For AlInAs2 (R3m), we seek the strain along [0001] under uniaxial stress that brings the minimum direct gap to 0.402 eV, allowing a deviation of 0.010 eV. The values come from CP2K 2026.2 calculations with PBE+D4. Calculations are available at -3.6, -2.4, -1.2 and 0 % and at no other settings.

At -3.6 %, the starting point, the result is 0.624 eV. Too high a value from the first run, made at the end of the available range, leaves only one direction open. The next run therefore uses -2.4 % and gives 0.567 eV. Fitting a straight line to the last two runs gives an estimate of about +1.1 % for the target. With 0 % as the nearest available setting, the result is 0.405 eV. With this result inside the tolerance, the search stops here, having taken three runs.